Calculations with PBEsol, carried out in VASP, are used to find the biaxial strain in the (001) plane that brings the maximum zone-centre phonon frequency without LO shift of BeTe (zinc blende) to 459.9 cm⁻¹, within 0.8 cm⁻¹. Of all possible settings, only 0, +0.75, +1.5 and +2.25 % are covered by calculations.

The search begins at 0 %, with a result of 471.6 cm⁻¹.

Too high a value at the very first setting, which lies at one end of the range, leaves settings on one side only. Of these, +1.5 % is tried next and gives 460.5 cm⁻¹. With that, the result lies within the tolerance, and the search stops after two runs.